Lattice parameter b of CdCoB2 (Amm2) as a function of pressure

The aim is to set the pressure so that CdCoB2 (Amm2) reaches a lattice parameter b of 2.6948 Å, to within 0.0020 Å. Calculations with PBEsol in VASP 6.6.1 are used for this. Only a fixed set of settings is allowed: 0, 2.5, 5 and 7.5 GPa.

To begin, we take 2.5 GPa. This yields 2.7165 Å.

So far the value is too high. Since pressure usually shortens the lattice parameters, the search moves to 7.5 GPa. The result is 2.6945 Å.

This is within the tolerance, so the search ends.